# Among crystals of three elements, a crystal with a given band gap

One at a time, 11 crystals of three elements are calculated with PBE0@PBE in GPAW until one shows a band gap of 2.98 eV, within 0.10 eV. Before these calculations, the structures were relaxed with another method, PBE.

Already known for each candidate is the mean atomic mass, given in the following table.

```
candidate  structure  mean atomic mass (u)
AlGa4As5         I-4                 68.05
LiNbO3          Cmcm                 29.57
Al2SbP           R3m                 51.67
Zn2SeS         P-4m2                 60.45
ZnBeO2          P3m1                 26.60
LuTaO4         P-4m2                 69.99
Pb4SeS3        Pm-3m                125.49
Al5GaSb6        P31m                 77.93
Na2SO           P31m                 23.51
Pb5SeS4         C2/m                124.32
InAlN2         I-42d                 42.45
```

For crystals of three elements, earlier results indicate that the band gap is mostly smaller where the mean atomic mass is higher. The search uses this as a guide.

The first candidate is LiNbO3, and its band gap comes out as 6.03 eV. Too high a result calls for a higher mean atomic mass, and Al5GaSb6, with 77.93 u, gives 1.91 eV. A straight line through the last two results puts the target at a mean atomic mass of about 65.37 u. Of those left, AlGa4As5 comes nearest (68.05 u), and it gives 1.74 eV. For AlGa4As5, the result moved away from the target, against the rule of thumb, so the mean atomic mass is evidently not all that counts. The search goes on. Since the result is too low, the next candidate has a lower mean atomic mass. This is InAlN2, at 42.45 u, and it gives 2.97 eV. The crystal thus meets the target within the tolerance, and the search ended.